I search 13 crystals that contain molybdenum for a density of 7.205 g/cm³, allowing 0.300 g/cm³. One candidate at a time, I compute the density with r2SCAN in VASP 6.6.1. For every candidate the mean atomic mass is known beforehand:

```
candidate,structure,mean atomic mass (u)
CsCuMoS4,F-43m,60
Hf2Mo2CN3,R-3m,75
TiMoSiGe,P-6m2,61
Nb2Mo2Si7Ge,P4mm,54
WMo3,C2/m,118
AlPtMo6,Pm-3,100
ZrMo3N4,P-6m2,54
Ta4MoC5,R-3m,88
Ti3NbMoN5,I4mm,40
NbMo2CN2,I4mm,54
MoP,rock salt,63
CuIrMo2,P4mm,112
Nb2WMo2,R-3m,112
```

Earlier results for crystals that contain molybdenum show that those with a higher mean atomic mass mostly have a higher density. I use this to choose the next candidate.

The first candidate is CuIrMo2. Its density is 12.867 g/cm³. The result is above the target. Next I try MoP, whose mean atomic mass is lower (63 u), and obtain 6.997 g/cm³. With this I have found the crystal for the target of 7.205 g/cm³ after two runs.